Which share of Sb replaced by As gives GaSb (zinc blende) the shear modulus I want

I wanted the share of Sb replaced by As at which GaSb (zinc blende) has a shear modulus of 29.11 GPa, to within 0.60 GPa. To find it, I ran PBE in VASP. I have 0, 25, 50, 75 and 100 % to choose from when setting up runs, and nothing in between.

At 50 % the result is 33.14 GPa.

The value is above the target. To see which direction lowers it, I ran 25 % next and got 30.83 GPa.

By a straight line through the two latest results the target lies at about 6 %. At 0 %, the closest available, I get 29.07 GPa.

That is close enough to 29.11 GPa, so I ended the search here.